PBEsol calculations in VASP are run on 13 films with (001) faces that contain chlorine, one at a time, until one shows an electron affinity of 3.36 eV within 0.10 eV. Earlier calculations give the mean nearest-neighbour distance of each candidate:

```
candidate        crystal structure                     film  mean nearest-neighbour distance (Å)
Na2AgCl3(001)                    –   8 Å, Na at the surface                                 2.72
CdBiS2Cl(001)                 Pnma                   18.8 Å                                 2.57
CsCl(001)                rock salt                   13.8 Å                                 3.41
InAuCl2(001)                     –   9 Å, Au at the surface                                 2.42
Cs2AgAuCl4(001)                  –  11 Å, Au at the surface                                 2.72
KCl(001)                 rock salt                    9.4 Å                                 3.11
LiAgCl2(001)                     –  11 Å, Li at the surface                                 2.53
AgCl(001)                rock salt                    5.4 Å                                 2.66
RbCl(001)                rock salt                   16.3 Å                                 3.25
LiInCl2(001)                     –   9 Å, Li at the surface                                 2.42
CsAgCl2(001)                     –  11 Å, Ag at the surface                                 2.74
Cs2CuAgCl4(001)                  –  11 Å, Cu at the surface                                 2.64
Cs2NaAgCl4(001)                  –  11 Å, Na at the surface                                 2.77
```

The choice follows a trend from earlier results for films with (001) faces that contain chlorine: where the mean nearest-neighbour distance is larger, the electron affinity is mostly smaller.

The first calculation, for Na2AgCl3(001), gives an electron affinity of 2.70 eV.

To raise the value, the next choice has a smaller mean nearest-neighbour distance: LiAgCl2(001), with 2.53 Å, giving 3.31 eV.

This crystal is the one that was looked for, so the search ends after two runs.